**Dependence of the volume per atom of TiB2 (P6/mmm) on the biaxial strain in the (0001) plane**

At what biaxial strain in the (0001) plane does the volume per atom of TiB2 (P6/mmm) come to 8.432 Å³, within 0.020 Å³? To find out, calculations were run with PET-OMat-S in UPET. Calculations are available only at the settings -1, 0, +1 and +2 %.

The first run, at 0 %, gives 8.570 Å³. At this stage the value was too high. It is known that stretching a crystal usually gives it more volume. The search therefore turned to −1 %, and the result was 8.439 Å³. This is close enough to the target of 8.432 Å³, and the search stops.